Which of 13 crystals of space group C2 has a formation energy of −1.5645 eV/atom, within a tolerance of 0.0600 eV/atom? To answer this, the formation energy is computed for each candidate in turn with PBEsol in SIESTA 5.4.2.

Previous calculations have established the mean nearest-neighbour distance of each candidate, and these values are summarized in the table.

```
candidate       mean nearest-neighbour distance (Å)
W2MoSi5Ge                                      2.57
W2MoSiGe5                                      2.62
Ta2FeCuO7                                      1.89
ZnCd6Hg3Te8Se2                                 2.71
Ta3NbBi4                                       2.86
Mg10InTl                                       3.13
PtSn3Se2S6                                     2.51
VSn3Se2S6                                      2.49
InSbTe2Se                                      2.79
Ga5Sb2AsN2                                     2.17
TaNbSb2                                        2.78
Mg2Ge2SbAs2P                                   2.47
BaZn3Pb2O6                                     2.08
```

The choice of candidates rests on earlier findings for crystals of space group C2, according to which their mean nearest-neighbour distances and formation energies mostly increase together. For InSbTe2Se, the first candidate, the formation energy is found to be −0.1483 eV/atom. Because this value is above the target, the next calculation concerns BaZn3Pb2O6, whose mean nearest-neighbour distance is smaller, at 2.08 Å. It returns −1.5671 eV/atom. This crystal is therefore the one sought, and the search concludes.